We searched 8 crystals of space group P-6m2 that contain palladium for an elastic constant C13 of 112.3 GPa (tolerance 1.0 GPa), calculating one candidate after another with SevenNet-0 in SevenNet.

The table gives the formation energy of each candidate, taken from earlier calculations.

| candidate | formation energy (eV/atom) |
|---|---|
| TiPdRu2Si2 | −0.502 |
| CoNiPd2 | 0.092 |
| Ta3Pd8Si | −0.380 |
| Co3Pd | 0.062 |
| Pd4SiGe | −0.506 |
| CoPdRu2Si2 | −0.357 |
| CoNi2Pd | 0.070 |
| Fe2CoPd | −0.005 |

Among earlier results for crystals of space group P-6m2 that contain palladium, those with a higher formation energy mostly have a lower elastic constant C13, which guides the choice here.

1. Starting with Pd4SiGe, we obtain 130.9 GPa.
2. The value is too high, so the next candidate, CoPdRu2Si2, has a higher formation energy (−0.357 eV/atom). It yields 189.7 GPa.
3. For CoPdRu2Si2 the value went the wrong way despite the rule of thumb, which shows that the formation energy does not decide everything. We carried on. Since the value exceeds the target, a candidate with a higher formation energy is chosen, namely CoNiPd2 (0.092 eV/atom). The calculation yields 112.1 GPa.

This is the crystal sought, so the search ends here.